Crystals of two elements: screening by volume per atom

The question here is which of the 11 crystals of two elements comes to a volume per atom of 13.18 Å³, to within 0.60 Å³. Calculations are done one candidate at a time, with revPBE+D4 in VASP.

For reference, the mean atomic mass of every candidate is given below.

| candidate | mean atomic mass (u) |
|---|---|
| InP (zinc blende) | 72.9 |
| GaF (zinc blende) | 44.4 |
| CeO2 (fluorite) | 57.4 |
| TaSi2 (P6_422) | 79.0 |
| MgO (rock salt) | 20.2 |
| PbS (WC type) | 119.6 |
| TiO2 (I4_1/amd) | 26.6 |
| WO3 (P4/nmm) | 58.0 |
| BiTe (rock salt) | 168.3 |
| PbS (rock salt) | 119.6 |
| TiSi2 (Fddd) | 34.7 |

Earlier results for crystals of two elements show that those with a higher mean atomic mass mostly have a larger volume per atom, and this guided the choice of candidates.

1. Starting with MgO, the calculated volume per atom is 9.36 Å³.
2. As the result falls short of the target, the next candidate has a higher mean atomic mass. GaF (44.4 u) yields 22.53 Å³.
3. Taking the last two results as points on a straight line places the target at a mean atomic mass near 27.2 u. With 26.6 u, TiO2 is the nearest remaining candidate. It gives 11.39 Å³.
4. On a linear estimate the target corresponds to a mean atomic mass of about 29.5 u. Among those left, TiSi2 lies closest with 34.7 u. Its result is 13.56 Å³.

The result lies within the tolerance, which makes this the crystal being looked for.